## Matching a wanted effective hole mass across crystals of three elements

The task: find one of 10 crystals of three elements whose effective hole mass is 1.1 mₑ, within 0.1 mₑ. We calculate candidates one by one with r2SCAN+D4 in the unnamed code. The geometries are those relaxed with r2SCAN, not with the method used for the values. We already know the minimum direct gap of every candidate from earlier calculations. Here they are.

| candidate | structure | minimum direct gap (eV) |
|---|---|---|
| BiBrO | Pnma | 3.307 |
| Zn2SeS | R3m | 2.059 |
| GaInS3 | C2/m | 0.715 |
| Cd2SeS | R3m | 1.176 |
| Ga5As4P | Cm | 1.209 |
| Mg5Zn2O7 | C2/m | 4.476 |
| MgZnO2 | P3m1 | 3.002 |
| Al5As4P | Cm | 2.294 |
| Al4GaAs5 | Cm | 2.209 |
| BeCd2Se3 | Cc | 1.777 |

For crystals of three elements, earlier results link the two properties: when the minimum direct gap is larger, the effective hole mass is mostly larger. We choose candidates with this in mind.

First we calculate Al4GaAs5. We get 0.2 mₑ.

Below the target. Next comes BiBrO, with a larger minimum direct gap of 3.307 eV. It gives 1.1 mₑ.

So this crystal is the one we want. The search ends.